Finding the strain along [100] under uniaxial stress that gives BaSrZr2O6 (Imm2) a chosen volume per atom

Using rSCAN in VASP 6.6.1, we search for the strain along [100] under uniaxial stress at which the volume per atom of BaSrZr2O6 (Imm2) equals 14.21 Å³, give or take 0.01 Å³. Calculations are available only at -2, -1, 0, +1 and +2 %, so the answer has to be one of these settings.

The first run, at 0 %, gives 14.36 Å³. The value so far is too high. Since stretching a crystal usually gives it more volume, the next setting to try is -2 %, which gives 14.22 Å³. That is close enough to 14.21 Å³, and the search stops after two runs.